## Search over thickness of a film with (110) faces for a target electron affinity in Cs2PbCl6 (Fm-3m)

At which thickness of a film with (110) faces does the electron affinity of Cs2PbCl6 (Fm-3m) come to 5.441 eV, within 0.030 eV? Calculations with PBE in SIESTA 5.4.2 are used to answer this. Only the settings 3.8, 7.6, 11.5 and 15.3 Å were available for the runs.

At 3.8 Å, the first run yields 5.071 eV. With the first setting already at the limit of the range and its result too low, every remaining candidate lies on one side. Next in line is 11.5 Å, with a result of 5.617 eV. Next comes 7.6 Å, lying between 3.8 Å and 11.5 Å, whose results enclose the target. It gives 5.451 eV. With this value inside the tolerance, the search stops after three runs.